This section looks for a static permittivity of 16.9 among 12 crystals that contain beryllium, with a tolerance of 0.1. Calculations use PBEsol in VASP and are done one by one. Earlier calculations provide the band gap for all candidates. They are listed here.

```
candidate     structure  band gap (eV)
BeTe           wurtzite          2.099
BeAl2SiN4         I-42m          3.271
Zn3BeSe4          P-43m          1.848
BeCd3S4           I-42m          1.643
MgBe2P2           P-3m1          0.563
BeS         zinc blende          2.914
Be3CdSe3S           R3m          2.522
ZnBeS2             P3m1          2.954
ZnBeTe2          Pmc2_1          1.572
Mg2BeCdS4            Cm          2.463
BeTe        zinc blende          1.828
CsBe2BO3F2          R32          6.063
```

Among crystals that contain beryllium, earlier results link a larger band gap to a lower static permittivity in most cases. We use this to choose.

We start with ZnBeS2, which gives 8.1.

The value is below the target, so we pick a smaller band gap. MgBe2P2 has 0.563 eV and gives 16.9.

This crystal matches the target. No further candidates are needed.